**Locating a crystal with a specified formation energy among crystals of four elements**

Calculations with MACE-MPA-0 in MACE 0.3.16 were made, one candidate at a time, to find which of 15 crystals of four elements reached a formation energy of -0.744 eV/atom, within 0.100 eV/atom. The volume per atom of each candidate was already known from earlier calculations and is listed below.

```
candidate     structure  volume per atom (Å³)
ZrHfNb2O8          Amm2                 11.18
SiGeSN2              Cm                 14.97
NbCr2WN2           P4mm                 11.05
Zn2PbTe2Se           Cm                 32.05
ZrHfGe2O8           I-4                 10.71
NbAg2BiO6            R3                 14.36
CaNiBN           P4/nmm                 11.80
NaLiMn4S8         F-43m                 18.36
TiWSi2Ge2            C2                 14.59
K6TaNbSe16           C2                 31.59
Al4SbAsP2            Cm                 23.21
Ba10Al10InSn       Pmm2                 32.68
ZnSnAsP             P-4                 24.71
MgIn4P4O          P-43m                 20.93
La2YAlO6           P3m1                 14.20
```

For crystals of four elements, a larger volume per atom had mostly coincided with a higher formation energy in earlier results, so candidates were selected with this in mind.

The first candidate was NbAg2BiO6, whose formation energy came out as -1.308 eV/atom. Since the result was too low, the next candidate was chosen with a larger volume per atom. This was NaLiMn4S8 (18.36 Å³), which gave -0.705 eV/atom. The calculation for NaLiMn4S8 gave -0.705 eV/atom, which met the target of -0.744 eV/atom after two runs.